We're searching for the pressure that gives NbCrSiC (R3m) a lattice parameter a of 2.9524 Å, plus or minus 0.0010 Å, by running PBEsol in VASP at several settings. We can only run the calculation at a fixed set of settings, namely 0, 1.5, 3 and 4.5 GPa.

We start at 0 GPa and get 2.9695 Å. The value so far is too high. We know that pressure usually shortens the lattice parameters, so the next setting should lie on the side that corrects this. That points to 1.5 GPa, which gives 2.9607 Å. A linear estimate from the last two points puts the target near 2.9 GPa. So we go to 3 GPa, the closest available setting, and get 2.9523 Å. Since this is within the tolerance of the target value, there is no need for another run.